# The lattice parameter c of VW3Se2S6 (P3m1) as a function of pressure

For VW3Se2S6 (P3m1), the pressure is sought at which the lattice parameter c comes to 23.9635 Å, with a tolerance of 0.0600 Å. Each run uses r2SCAN+D3(BJ)-ATM as implemented in the unnamed plane-wave code. The available runs are restricted to the settings 0, 1, 2 and 4 GPa.

At 0 GPa, the first run yields 25.2335 Å.

The last value was too high. Because pressure usually shortens the lattice parameters, the search continued at 2 GPa, where the value is 24.4716 Å.

The last two results, joined by a straight line, reach the target at roughly 3.3 GPa. At 4 GPa, the nearest available setting, the result is 24.0033 Å.

The result agrees with the target of 23.9635 Å within the tolerance, so no further run is needed.